Finding a crystal with the right effective electron mass among crystals of space group P-4m2

Our goal is to find, among 11 crystals of space group P-4m2, a crystal with an effective electron mass of 0.41 mₑ, to within 0.01 mₑ. The effective electron mass is calculated with MS2 in GPAW, one candidate at a time.

The table below lists the minimum direct gap for each candidate, taken from earlier calculations.

```json
[
  {"candidate": "AlBN2", "minimum direct gap (eV)": 3.47},
  {"candidate": "CuAgCl2", "minimum direct gap (eV)": 0.39},
  {"candidate": "Na2InCuP2", "minimum direct gap (eV)": 0.43},
  {"candidate": "InBN2", "minimum direct gap (eV)": 0.91},
  {"candidate": "LiInTe2", "minimum direct gap (eV)": 1.27},
  {"candidate": "AlInP2", "minimum direct gap (eV)": 2.18},
  {"candidate": "Na2LiInP2", "minimum direct gap (eV)": 0.96},
  {"candidate": "ScAlN2", "minimum direct gap (eV)": 3.18},
  {"candidate": "GaAlN2", "minimum direct gap (eV)": 2.88},
  {"candidate": "ScInN2", "minimum direct gap (eV)": 1.91},
  {"candidate": "HfSnO4", "minimum direct gap (eV)": 2.43}
]
```

We can use a trend from earlier results: among crystals of space group P-4m2, the minimum direct gap and the effective electron mass mostly rise together. So when the effective electron mass should be larger, we pick a candidate whose minimum direct gap is larger.

We start with InBN2, and its effective electron mass comes out as 0.17 mₑ. As the result falls short of the target, GaAlN2, with a larger minimum direct gap of 2.88 eV, is calculated next and gives 0.24 mₑ. This is below the target. The next crystal is AlBN2, whose minimum direct gap of 3.47 eV is larger. It gives 0.41 mₑ. That matches the target of 0.41 mₑ, and we can stop after three runs.